Goal: find the uniaxial strain along y at which Ti (P6/mmm) has a volume per atom of 16.7 Å³, give or take 0.1 Å³. Method: PBE in the unnamed plane-wave code. Calculations were possible at -2.85, 0, +1.98 and +2.79 %, and at no other settings.

First run at 0 %: 17.2 Å³. Stretching a crystal usually gives it more volume. Given that the value is too high, -2.85 % is the sensible next setting, and it gives 16.7 Å³. That is within the tolerance, so the search stops here.